Which of 13 crystals that contain niobium has a formation energy of -2.561 eV/atom, within 0.100 eV/atom? To answer this, we calculate the formation energy of one candidate after another with PBE in VASP 6.6.1. For each candidate, the mean nearest-neighbour distance has already been calculated. The table gives these values.

| candidate | structure | mean nearest-neighbour distance (Å) |
|---|---|---|
| NbSbSe4 | Cmmm | 2.62 |
| ZrNbN2 | P-3m1 | 2.24 |
| Nb2O5 | Pbam | 1.86 |
| NbCuO3 | R-3c | 2.00 |
| YNb | WC type | 3.21 |
| TaNbSbPS2 | Cm | 2.51 |
| NbAlO4 | C2/m | 1.87 |
| Na2TaNbO6 | C2/c | 2.05 |
| Y2ScNbO7 | Cm | 1.98 |
| K2NaNb3O9 | P3m1 | 2.06 |
| CsNb2InO7 | P4/mmm | 2.11 |
| Ta3NbN4 | Pmm2 | 2.23 |
| NaNb2AlO6 | P4/mmm | 2.16 |

Since earlier results for crystals that contain niobium show that a larger mean nearest-neighbour distance mostly accompanies a higher formation energy, we let the mean nearest-neighbour distance guide the choice.

The search starts at NbSbSe4, whose calculated formation energy is -0.314 eV/atom. This is too high, so a crystal with a smaller mean nearest-neighbour distance is taken next: NbAlO4, with a mean nearest-neighbour distance of 1.87 Å. It gives -2.874 eV/atom. A straight line through the last two results puts the target at a mean nearest-neighbour distance of about 1.96 Å. Of the remaining candidates, Y2ScNbO7 comes nearest (1.98 Å), and it gives -3.337 eV/atom. For Y2ScNbO7, the value moved away from the target rather than toward it. The mean nearest-neighbour distance is therefore not the only factor, and the search goes on. As the result is too low, we proceed to ZrNbN2, whose mean nearest-neighbour distance of 2.24 Å is larger. The calculation gives -1.377 eV/atom. Assuming a straight-line relation between the last two results, we arrive at a mean nearest-neighbour distance of about 2.08 Å. Taking K2NaNb3O9, at 2.06 Å the nearest remaining, we find -2.551 eV/atom. This crystal is therefore the one sought, and the search ends here.